### Screening crystals that contain magnesium for a target mean nearest-neighbour distance

The target is a mean nearest-neighbour distance of 2.940 Å, within 0.040 Å. There are 13 crystals that contain magnesium to choose from. Each is calculated in turn with SG4 in VASP 6.6.1.

The table below gives the mean atomic mass of each candidate, which is already known.

```
candidate      structure  mean atomic mass (u)
MgAlGaO4            Imma                    26
MgGa2SiAs4          Ama2                    61
MgAl2O4           spinel                    20
MgGa2SiAs4         I-42m                    61
Mg2AlGa3O8          R-3m                    29
Ba2MgO3            P-3m1                    58
MgGeBi2            I-42d                   129
MgZn2O3            P-3m1                    34
MgGa2SiAs4           I-4                    61
MgCdTe2            P-3m1                    98
MgTe           NiAs type                    76
MgBeC       half-Heusler                    15
Mg3BeC2            Pn-3m                    18
```

We choose candidates using a trend in earlier results for crystals that contain magnesium. In these, the mean nearest-neighbour distance is mostly larger when the mean atomic mass is higher.

The search begins with MgBeC. Its mean nearest-neighbour distance is 2.126 Å.

This is under the target. Next is MgCdTe2, with a higher mean atomic mass of 98 u. The result is 2.967 Å.

MgCdTe2 gives 2.967 Å and meets the target. The search took two runs.